Which of 13 crystals of space group P3m1 that contain sulfur has a minimum direct gap of 2.251 eV, within 0.080 eV? The minimum direct gap is computed one candidate at a time with HSEsol in VASP. Geometries come from an earlier relaxation with r2SCAN.

Known mean atomic mass of each candidate:

| candidate | mean atomic mass (u) |
|---|---|
| Mg6Te2Se3S | 55.83 |
| Cd6Te2Se3S | 99.89 |
| Zn3Hg3Se2S4 | 90.34 |
| Mg4Hg2SeS5 | 61.47 |
| Zn4Hg2SeS5 | 75.16 |
| Zn5CdTe5S | 92.45 |
| Zn2CdSeS2 | 64.38 |
| Zn3CdSe2S2 | 66.33 |
| MgZn2SeS2 | 49.69 |
| Zn6Te2Se3S | 76.37 |
| MgGeSnS3 | 51.97 |
| Mg3Zn3Se2S4 | 46.27 |
| Zn3HgSe2S2 | 77.35 |

Earlier results for crystals of space group P3m1 that contain sulfur show that a higher mean atomic mass mostly goes with a smaller minimum direct gap, which guides the choice here. First candidate Cd6Te2Se3S, result 0.801 eV. As the value fell short of the target, Zn3CdSe2S2, whose mean atomic mass is lower at 66.33 u, was calculated next and gave 2.264 eV. That is the one, so no further candidates need to be checked.